Which biaxial strain in the (010) plane brings Al2In2Bi3P (Pmm2) to the wanted strain normal to the plane?

We look for the biaxial strain in the (010) plane at which the strain normal to the plane of Al2In2Bi3P (Pmm2) reaches 2.2 %, within 0.2 %, and answer this with PBEsol calculations in VASP. We restrict the search to -2.4, -1.2, +1.2 and +2.4 %, since the setup allows runs at these settings only.

The first run, at -1.2 %, gives 0.9 %. The current value is too low, and a crystal that is stretched in a plane usually gets thinner across it. The next run therefore uses -2.4 % and returns 2.1 %. That meets the tolerance, and the search for 2.2 % ends here.